A target band gap among crystals of space group R3

Which crystal, of 11 crystals of space group R3, reaches a band gap of 5.45 eV, within 0.20 eV? Candidates are calculated singly with HSE06 in the unnamed plane-wave code. The table lists the mean nearest-neighbour distance of each candidate, taken from earlier calculations.

| candidate | mean nearest-neighbour distance (Å) |
|---|---|
| Mg2GeSnSe6 | 2.59 |
| Al3Co4Si | 2.29 |
| Ru4Si3Ge | 2.38 |
| Mg2HfGeSe6 | 2.60 |
| Li2TaNbSe6 | 2.46 |
| Gd3GaO6 | 2.10 |
| Mg2TiGeSe6 | 2.55 |
| Mg2GeSnS6 | 2.44 |
| Nb3V3CoRh | 2.48 |
| Mg2GeSnO6 | 1.95 |
| Zn4Si3GeO12 | 1.83 |

Earlier results for crystals of space group R3 suggest that a larger mean nearest-neighbour distance usually comes with a smaller band gap. The search uses this. Starting with Mg2GeSnS6 gives 2.08 eV. Too low. Next comes Gd3GaO6, with a smaller mean nearest-neighbour distance of 2.10 Å. Result: 5.39 eV. The result lies within the tolerance, so this is the crystal being sought.